Adjusting biaxial strain in the (100) plane to reach a target mean nearest-neighbour distance in CuRh2 (I4/mcm)

We want the biaxial strain in the (100) plane at which CuRh2 (I4/mcm) has a mean nearest-neighbour distance of 2.4542 Å, with a tolerance of 0.0005 Å. Each run is a PBE calculation in VASP. Only the following settings can be used in a run: 0, +0.5, +1 and +1.5 %.

Run 1 is at 0 % and gives 2.4513 Å. At this point the result is too low. It is known that stretching a crystal usually moves its atoms apart. Applying this, the next setting is +1 %, and the run gives 2.4578 Å. A linear estimate from the last two runs puts the target near +0.45 %. We use the closest available setting, +0.5 %. It gives 2.4544 Å. This is within the tolerance, so the search ends.